# Solution: tuning the volume per atom of ScS (rock salt) through the share of S replaced by Se

Here I determine the share of S replaced by Se at which ScS (rock salt) reaches a volume per atom of 16.970 Å³, within 0.100 Å³, by calculation with PBEsol in Quantum ESPRESSO 7.5. Runs are only possible at 0, 25, 50, 75 and 100 %.

My first calculation is at 75 %, and the result is 18.979 Å³. The value is above the target. To learn which direction lowers it, I run a second point at 50 % and get 18.338 Å³.

Since the last step helped but did not reach the target, I go further, to 25 %. The result is 17.681 Å³. The last step went the right way but not far enough, so I go on to 0 %. It gives 17.009 Å³. With this I have met the target of 16.970 Å³ after four runs.